Search among crystals of two elements for a target density

Calculations with PBE in VASP are made for one candidate at a time to find which of 12 crystals of two elements has a density of 6.473 g/cm³ to within 0.400 g/cm³.

For guidance, the mean atomic mass of each candidate is known and tabulated here.

| candidate | mean atomic mass (u) |
|---|---|
| CoSi (Pnma) | 44 |
| NiTc (P4/nmm) | 78 |
| CoCu (Cm) | 61 |
| LiAu2 (CdI2 type) | 134 |
| TiO2 (P3_221) | 27 |
| In2Cd3 (P-3m1) | 113 |
| In2Cu (I4/mcm) | 98 |
| Nb2N (CdI2 type) | 67 |
| TiPt (CsCl type) | 121 |
| V2O5 (Cm) | 26 |
| Hf2Ga (I4/mcm) | 142 |
| Sc2O3 (P-3m1) | 28 |

Among crystals of two elements, a higher mean atomic mass has mostly gone with a higher density in earlier results, and the search uses this to choose the next candidate. Starting with Hf2Ga, the calculated density is 11.916 g/cm³. This is too high, so a crystal with a lower mean atomic mass is next: Nb2N, with 67 u. It gives 8.031 g/cm³. A straight line through the last two results puts the target at a mean atomic mass of about 37 u. Of the remaining candidates, CoSi (44 u) is nearest. It gives 6.210 g/cm³. The search ends here with this crystal. Total: three runs.